**Search over share of N replaced by As for a target median optical transition energy in AlN (wurtzite)**

At which share of N replaced by As does the median optical transition energy of AlN (wurtzite) come to 4.87 eV, within 0.03 eV? We answer this with calculations using r2SCAN in VASP 6.6.1. The setup permits runs at 0, 16.7, 50, 83.3 and 100 %. No intermediate or further settings enter the calculation.

The first run, at 0 %, gives 9.79 eV. The first run uses the outermost setting and returns a value that is too high, so every remaining candidate lies on one side of it. The next run uses 16.7 % and gives 7.64 eV. From a linear estimate through the last two points, the target lies at about 38 %. At the nearest setting, 50 %, we find 5.46 eV. We keep the direction and extend it to 100 %. The result is 4.89 eV. This is close enough to the target of 4.87 eV, and the protocol ends after four runs.